Calculations with PBE in VASP are used to find a share of Cd replaced by Mg for Cd6Te3Se2S (Cm). At that setting, the lattice parameter a should equal 16.606 Å within 0.030 Å. Runs are possible at 0, 16.7, 66.7, 83.3 and 100 %, and at no other setting.

The first run, at 83.3 %, gives 16.239 Å. The result lies too low. A single run cannot tell us the direction. A second run at 16.7 % gives 16.588 Å. This lies within the tolerance of the target, so the search ends.